AlGa5N6 (R3): finding the strain along [0001] under uniaxial stress that gives the wanted transverse strain

To find the strain along [0001] under uniaxial stress at which the transverse strain of AlGa5N6 (R3) comes to 0.11 %, give or take 0.02 %, I did a series of MACE-MPA-0 runs in MACE 0.3.16. Runs are possible at -1.6, -0.8, +0.8 and +1.6 % and at no other settings.

Starting at +0.8 %, I get −0.11 %. The result so far is too low. Since a crystal that is stretched in one direction usually shrinks across it, I moved to −0.8 %, which gives 0.12 %. That is close enough to 0.11 %, so I ended the search here.